We want to find the share of Al replaced by In at which MgAlPO5 (P2_1/c) has a band gap of 2.95 eV, with a tolerance of 0.10 eV. To do this, we run PBEsol calculations in the unnamed plane-wave code at several settings. The available settings are 0, 25, 50, 75 and 100 %. Any answer therefore has to be one of these values.

The first run, at 0 %, gives 5.08 eV. With the starting setting at one extreme and its result too high, the remaining options all lay in one direction. Following that direction, 50 % was run next and gave 3.82 eV. A linear estimate from the last two runs puts the target at roughly 85 %. The nearest setting available is 75 %, and the run there yields 3.30 eV. The last two runs define a straight line, and it meets the target at about 92 %. Since 100 % is the nearest setting we can use, we run there and find 2.90 eV. The value is within the tolerance, which completes the search after four runs.